**Searching crystals that contain arsenic for a target minimum direct gap**

This search goes through 13 crystals that contain arsenic one at a time, calculating the minimum direct gap with PBE+D3(BJ) in VASP 6.6.1, until one reaches 1.0 eV within 0.1 eV. Before the calculations, the structures were relaxed using PBEsol. Known values of the mean atomic mass for the candidates are as follows.

```
candidate   structure  mean atomic mass (u)
AlGaIn2As4         Cm                    78
BiAsO4         P2_1/c                    58
Al3GaInAs5       Imm2                    64
AlIn2As3         Imm2                    80
GaAs         wurtzite                    72
AlIn3As4           Cm                    84
GaIn2BAs4         I-4                    76
AlGa4SbAs4      I-4m2                    73
AlGa4As4N       I-4m2                    62
In7As3P4           Cm                    82
Al2BSbAs2        Imm2                    56
GaInAsP          Pmm2                    73
GaBSbAs           R3m                    69
```

The choice is guided by earlier results for crystals that contain arsenic: in these, a higher mean atomic mass usually comes with a smaller minimum direct gap. The first candidate is GaInAsP, with a minimum direct gap of 0.3 eV. The result is below the target, so we moved to Al3GaInAs5, whose mean atomic mass is lower at 64 u. It gives 1.0 eV. So this is the one, and the search is complete after two runs.